Runs with PBE in VASP 6.6.1 are used to find the strain along [0001] under uniaxial stress that brings the density of states near the Fermi level of HfWN2 (P-6m2) to 0.37 states/eV per atom, within 0.01 states/eV per atom. Calculations are available only at -2.4, -1.6, -0.8 and 0 %.

At 0 %, the first run gives 0.29 states/eV per atom. Too low at the end of the range: the first run leaves only one side to search. Running -1.6 % next gives 0.35 states/eV per atom. The last two runs, joined by a straight line, point to about -2.13 %. At -2.4 %, the nearest available setting, the value is 0.37 states/eV per atom. This is within the tolerance, so the search ends after three runs.